# Searching among crystals that contain niobium for a given Debye temperature

This section searches 14 crystals that contain niobium for a Debye temperature of 547.29 K, with a tolerance of 10.00 K. The Debye temperature is calculated for each candidate in turn, with PET-OMAD-S in UPET.

The following values of volume per atom come from earlier calculations on the candidates.

```
candidate    structure  volume per atom (Å³)
Ti2TaNbN4          R3m                   9.9
NbWO5             Amm2                  13.5
HfNbC2        I4_1/amd                  11.6
Li2TaNbO6          R-3                  10.6
Hf2NbCN2          P3m1                  11.4
TiTaNbAl9           Cm                  15.6
TiTa2NbSi4        Pmm2                  15.4
NbAlRh2         P4/mmm                  14.3
TaNb4VN6          Amm2                  10.1
Ta2Nb4C3         P-3m1                  13.8
Ta2Nb2Si3Ge         Pm                  15.9
Nb6As5P             C2                  16.9
NbRe2        CdI2 type                  15.4
TaNbSb2             Cm                  20.7
```

For crystals that contain niobium, earlier results suggest that the Debye temperature is mostly lower where the volume per atom is larger. The choice of candidates follows this trend.

Starting with NbWO5, the Debye temperature comes out at 464.78 K.

That is too low, so a crystal with a smaller volume per atom comes next: Hf2NbCN2, whose volume per atom is 11.4 Å³. It gives 542.03 K.

This crystal is the one that was looked for, so the search ends after two runs.